**Worked exercise: setting the band gap of BN (P-6m2) through the number of layers**

The exercise asked at which number of layers the band gap of BN (P-6m2) reached 4.22 eV, within 0.02 eV. Calculations with LDA in PySCF 2.15.1 were used to answer it. All crystal structures had been relaxed beforehand with rev-vdW-DF2. The available settings were 1, 2, 3 and 5 layers, and no calculations were made between or beyond them.

We began at 2 layers and obtained 4.35 eV. As the first value was too high and its trend unknown, a second run was made at 5 layers, which gave 4.23 eV. This met the target: at 5 layers the result was 4.23 eV.